To identify the biaxial strain in the (111) plane giving a mean nearest-neighbour distance of 2.110 Å (tolerance 0.002 Å) for SrTiO3 (cubic perovskite), we performed PBEsol calculations in VASP at several settings. Runs are available at -3, -2, -1 and 0 % and at no other settings.

The first run, at -3 %, gives 2.073 Å. Given that stretching a crystal usually moves its atoms apart, and that the value found so far is too low, the search continues at -2 %. The result there is 2.085 Å.

The last two values, joined by a straight line, point to about +0.1 %. Since 0 % is the closest available setting, it was used next and gives 2.109 Å. As this falls within the tolerance, the search stops, having taken three runs in total.